### Matching the volume per atom of NiCu8Ag6Pt (Pm) to a target through the biaxial strain in the (010) plane

Using the unnamed code and PBEsol, we sought the biaxial strain in the (010) plane at which the volume per atom of NiCu8Ag6Pt (Pm) comes to 13.847 Å³, with a tolerance of 0.030 Å³. Runs are available only at -2.4, -1.2, 0, +1.2 and +2.4 %.

The run at +2.4 % comes first and gives 14.042 Å³. The value so far is too high. Since stretching a crystal usually gives it more volume, the next setting is 0 %, which gives 13.633 Å³. A linear estimate from the last two runs puts the target at about +1.3 %, so we run the closest setting, +1.2 %, and get 13.827 Å³. That matches 13.847 Å³ within tolerance, so the search stops here, after three runs.